# The mean nearest-neighbour distance of CuAg5Sn2 (Pmm2) as the strain along [010] under uniaxial stress is varied

We sought the strain along [010] under uniaxial stress at which the mean nearest-neighbour distance of CuAg5Sn2 (Pmm2) reaches 2.884 Å, within 0.001 Å. The mean nearest-neighbour distance was calculated with r2SCAN in VASP. Only -1, -0.5, 0, +0.5 and +1 % are available as settings for the runs.

At 0 %, the result is 2.890 Å.

It is known that stretching a crystal usually moves its atoms apart. The result so far was too high, so the next setting was −0.5 %. This gave 2.884 Å. The result is close enough to 2.884 Å, so no further runs were needed.